The task is to find the pressure at which the birefringence of NaScO2 (I4_1/amd) reaches 0.0061, within 0.0005. This is answered by calculations with PBEsol in VASP. The settings for which runs can be made are limited to 0, 1.5, 3, 4.5 and 6 GPa. Values between or beyond these cannot be calculated.

The search begins at 0 GPa, where the result is 0.0129.

The first run, at the extreme setting, gave a value that was too high, which leaves only one direction open. The run at 3 GPa comes next and yields 0.0080.

Drawing a straight line through the last two points puts the target near 4.2 GPa. The next run is therefore made at 4.5 GPa, the nearest available setting, and gives 0.0058.

The target is thus met within the tolerance, and the search concludes after three runs.